Matching a wanted elastic constant C12 with one of the crystals with the Heusler structure

The task: among 14 crystals with the Heusler structure, find one with an elastic constant C12 of 51.08 GPa, within 4.00 GPa. Each candidate takes a PET-MAD-S 1.6 calculation in UPET 0.3.1, run one after another.

We start from the volume per atom values of the candidates, which come from earlier calculations:

| candidate | volume per atom (Å³) |
|---|---|
| CuAg2Sn | 17.500 |
| SrLa2In | 33.301 |
| TaWMo2 | 16.287 |
| Ba2AuP | 30.548 |
| Cu2AgSn | 15.663 |
| PaInRu2 | 18.055 |
| Zr2ZnPd | 18.470 |
| Li2CuBi | 16.761 |
| LiTl2Bi | 28.929 |
| LaZnHg2 | 23.472 |
| CuPt2Pb | 16.533 |
| TiNbMo2 | 16.500 |
| Hf2AlCu | 17.596 |
| LiIn2Ge | 21.799 |

For crystals with the Heusler structure, earlier results suggest that the elastic constant C12 is mostly lower when the volume per atom is larger. We let this guide the search.

1. The calculation for TiNbMo2, the first candidate, gives 116.18 GPa.
2. Since the value is too high, the next candidate has a larger volume per atom: LiIn2Ge with 21.799 Å³, giving 49.44 GPa.

This is the crystal we were looking for.